This page records a search for the pressure that gives IrRu6 (P-3m1) a lattice parameter a of 2.6869 Å, within 0.0008 Å. All runs were made with PBEsol in VASP 6.6.1. No settings other than 0, 1.5, 3 and 6 GPa are accessible for the runs.

The first run is made at 0 GPa, and 2.6947 Å is obtained.

Because pressure usually shortens the lattice parameters, a value that is too high indicates on which side the next setting should lie. The setting 3 GPa was taken and yielded 2.6870 Å.

The target of 2.6869 Å is reached within the tolerance. No further settings were tried.